**Screening crystals of space group P-6m2 by maximum atomic spin moment**

Question: which of 12 crystals of space group P-6m2 has a maximum atomic spin moment of 0.493 μB, within 0.100 μB? We calculate the maximum atomic spin moment with PBEsol in SIESTA 5.4.2, one candidate at a time. Earlier calculations give the density of states near the Fermi level for each candidate, as follows.

| candidate | DOS within 0.2 eV of the Fermi level (states/eV per atom) |
|---|---|
| Y2MnCoO6 | 0.46 |
| MnGa2PbO6 | 0.15 |
| Co3Mo | 1.12 |
| Co3Pd | 0.98 |
| Cr2SbTe | 0.54 |
| Ca3VAs2C | 0.56 |
| Ni6AuHg | 1.40 |
| Fe2CoPt | 1.17 |
| CrNi3 | 1.49 |
| Mn2AlAs3 | 0.60 |
| Mn4HgPb | 0.86 |
| InCo4Bi | 1.76 |

Earlier results on crystals of space group P-6m2 link the two properties. Where the density of states near the Fermi level is higher, the maximum atomic spin moment is mostly smaller, and this guides which candidate to try. The first crystal calculated is MnGa2PbO6. Result: 3.557 μB. Since that is too high, we pick a crystal with a higher density of states near the Fermi level, namely Ni6AuHg at 1.40 states/eV per atom. It gives 0.443 μB. That settles it. This crystal is the one looked for.